### Finding a crystal with a wanted formation energy among crystals that contain palladium

The question was which of 11 crystals that contain palladium has a formation energy of -0.29 eV/atom, within 0.03 eV/atom. The formation energy had to be calculated with MS2 in VASP for one candidate at a time.

As a starting point, here are the volumes per atom of the candidates from earlier calculations.

| candidate | structure | volume per atom (Å³) |
|---|---|---|
| SrPd2As2 | I4/mmm | 19.582 |
| SrGa2Pd2 | I4/mmm | 19.978 |
| InPd6Sn | Fm-3m | 15.666 |
| FePd | CsCl type | 13.720 |
| Pd2SiGe | P4mm | 14.651 |
| PdIrGe | P-62m | 14.813 |
| In3Pd2 | P-3m1 | 19.626 |
| FePd | P4/mmm | 13.361 |
| Pd3Sn | Cu3Au type | 15.658 |
| SrPd2Sb2 | I4/mmm | 23.274 |
| FePd | R-3m | 13.462 |

The search was guided by a trend seen in earlier results for crystals that contain palladium, namely that a larger volume per atom mostly comes with a lower formation energy.

The search began with FePd (CsCl type), which gave 0.00 eV/atom. That is too high, so I took a crystal with a larger volume per atom next: InPd6Sn, with a volume per atom of 15.666 Å³. It gave -0.53 eV/atom. On a straight line through the two latest results, the target corresponds to a volume per atom of about 14.785 Å³. Among the remaining crystals, PdIrGe is closest at 14.813 Å³. It gave -0.29 eV/atom. This is the crystal sought. The search took three runs in total.